A crystal with a chosen elastic constant C11 from among crystals of space group P-4m2

Among 10 crystals of space group P-4m2, we look for an elastic constant C11 of 380.44 GPa, allowing 10.00 GPa. Candidates are calculated one after another with MACE-MPA-0 in MACE 0.3.16.

The table below lists the volume per atom for every candidate, taken from earlier calculations.

```
candidate,volume per atom (Å³)
NbVO4,10.26
Zn3CdTe2O2,20.50
Fe4Ni7Pt5,12.87
MgCuO2,10.83
GaAlAs2,23.55
Al2Ga2Sb3P,27.41
Ge3Sn,26.06
In2SbP,31.19
GaAlP2,20.82
GaAlN2,11.15
```

In earlier results for crystals of space group P-4m2, candidates with a larger volume per atom were mostly those with a lower elastic constant C11. This informs which one we try next.

The first result, for GaAlN2, is 352.96 GPa. The value is too low, and NbVO4, having a smaller volume per atom of 10.26 Å³, is therefore examined. It gives 375.25 GPa. This crystal fits the search, and no further candidates need to be checked.